### Selecting a crystal from crystals that contain tin by its mean nearest-neighbour distance

This part of the report searches 8 crystals that contain tin for one with a mean nearest-neighbour distance of 2.92 Å, within 0.03 Å, and the mean nearest-neighbour distance of each candidate is calculated in turn with PET-OMAD-S in UPET.

For each candidate, the mean atomic mass is already known, as shown in the table below.

```
candidate	structure	mean atomic mass (u)
Ge3Sn4C	P-43m	88.1
SnPb4TeSe4	R3m	139.1
In2Ag2Sn	Cm	112.8
HfGeSn2As4	Cm	98.5
Si3GeSnC3	R3m	39.0
GeSnTeSe	Amm2	99.5
Sc2ZnSnN4	Pm	41.3
Pt6Si2Sn	P-62m	149.5
```

The choice of candidates was guided by earlier results for crystals that contain tin, which show that those with a higher mean atomic mass mostly have a larger mean nearest-neighbour distance as well.

Starting with SnPb4TeSe4, the mean nearest-neighbour distance comes out as 3.05 Å.

The value is above the target, so the search moves to a candidate with a lower mean atomic mass. This is In2Ag2Sn, whose mean atomic mass is 112.8 u, and it gives 2.92 Å.

Since this result lies within the tolerance, this crystal is the one being looked for, and the search was complete after two runs.